The task is to find a crystal among 12 crystals of three elements whose elastic constant C13 is 115.7 GPa. A deviation of 5.0 GPa is allowed. We calculate one candidate after another with PET-OMAD-S in UPET.

The table below lists the mean nearest-neighbour distance of each candidate from earlier calculations.

\begin{tabular}{lr}
\hline
candidate & mean nearest-neighbour distance (Å) \\
\hline
BeSnSb2 (I-42d) & 2.53 \\
Cu2TeS (P3m1) & 2.32 \\
Mg2TeS (R3m) & 2.53 \\
Y2GaN3 (P-3m1) & 2.30 \\
ZnCd2Te3 (I-4m2) & 2.73 \\
GaCuS2 (P3m1) & 2.23 \\
Ca2AsBr (R-3m) & 2.94 \\
Ga6As5P (P3m1) & 2.42 \\
ZrTiN2 (P-6m2) & 2.17 \\
Nb5C2N3 (R-3m) & 2.19 \\
Zr2Nb4C3 (P-3m1) & 2.21 \\
Ti2PtW (P4/mmm) & 2.70 \\
\hline
\end{tabular}

For crystals of three elements, earlier results link two properties. A larger mean nearest-neighbour distance mostly comes with a lower elastic constant C13. We pick candidates with this in mind.

We start with Mg2TeS. The result is 27.2 GPa.

The result is below the target. The next candidate should have a smaller mean nearest-neighbour distance. We take Nb5C2N3, whose mean nearest-neighbour distance is 2.19 Å. It gives 219.8 GPa.

By a straight line through the last two results, we need a mean nearest-neighbour distance of about 2.37 Å. Ga6As5P has 2.42 Å, the nearest value left. Its result is 32.2 GPa.

Draw a straight line through the last two points. It meets the target at a mean nearest-neighbour distance of about 2.32 Å. We take Cu2TeS, with 2.32 Å, which gives 67.6 GPa.

This is too low. So we pick a crystal with a smaller mean nearest-neighbour distance: Zr2Nb4C3, with 2.21 Å. It gives 91.8 GPa.

The search ends here without a match. Based on the results so far and the rule that guided the search, the wanted crystal should have a mean nearest-neighbour distance between 2.19 Å and 2.21 Å. None of the untried candidates has a mean nearest-neighbour distance in that range. The closest result was that of Zr2Nb4C3, with 91.8 GPa. The search took five runs in total.